Which of 9 crystals that contain magnesium has a minimum direct gap of 2.335 eV, within 0.100 eV? To answer this, PBEsol calculations in GPAW were run for one candidate at a time. Before these calculations, the structures were relaxed with r2SCAN. The table below gives the known mean atomic mass of every candidate.

```
candidate           mean atomic mass (u)
Mg5Zn3Se4S4 (Cm)                      48
Mg2Zn3O5 (Imm2)                       32
BaMgBr2F2 (Cm)                        60
MgSiP2O8 (Amm2)                       20
MgZnSe2 (R3m)                         62
Ca2Mg4Bi3Sb (P3m1)                    93
MgSiSb2O8 (Amm2)                      35
MgBe3O4 (I-42m)                       14
MgZnTe2 (R3m)                         86
```

Earlier results for crystals that contain magnesium showed that those with a higher mean atomic mass mostly had a smaller minimum direct gap. This trend guided the choice of candidates. Candidate 1, MgSiSb2O8, gave a minimum direct gap of 1.149 eV. The result lay below the target. The next candidate, MgBe3O4, had a lower mean atomic mass (14 u) and gave 5.699 eV. Linear estimate of the mean atomic mass at the target: about 30 u. Nearest remaining candidate: Mg2Zn3O5 (32 u). Result: 1.370 eV. A straight line through the two latest results set the target near a mean atomic mass of 28 u, so MgSiP2O8, at 20 u, was calculated next. It gave 3.484 eV. The search, aimed at 2.335 eV, stopped with no candidate left to try in the indicated range. The data collected and the rule guiding the search put the mean atomic mass of the wanted crystal between 20 u and 32 u. The closest value obtained was 1.370 eV, for Mg2Zn3O5.